Problem: which of 8 crystals of space group I4_1/amd has an electronic permittivity of 4.2, to within 0.1? We calculate the electronic permittivity with PBEsol in VASP 6.6.1, one candidate at a time.

The table below lists the band gap for each candidate, taken from earlier calculations.

```json
[
  {"candidate": "SrCrO4", "band gap (eV)": 2.4},
  {"candidate": "VInO4", "band gap (eV)": 2.5},
  {"candidate": "LiYO2", "band gap (eV)": 4.3},
  {"candidate": "YPO4", "band gap (eV)": 6.0},
  {"candidate": "HfO2", "band gap (eV)": 4.4},
  {"candidate": "NaScO2", "band gap (eV)": 3.5},
  {"candidate": "HfSiO4", "band gap (eV)": 5.3},
  {"candidate": "SiO2", "band gap (eV)": 6.0}
]
```

Earlier results for crystals of space group I4_1/amd show that those with a larger band gap mostly have a lower electronic permittivity. We use this to decide which candidate to try next. Starting with HfSiO4, we find an electronic permittivity of 4.0. The result is below target, so LiYO2, with a smaller band gap of 4.3 eV, is next. It gives 3.8. For LiYO2 the rule of thumb fails, since its result lies further from the target. Other factors besides the band gap matter, and the search continues. As the value falls short of the target, the next candidate is chosen with a smaller band gap. This is NaScO2 (3.5 eV), which yields 4.2. This is the crystal that meets the target of 4.2, so the search is complete.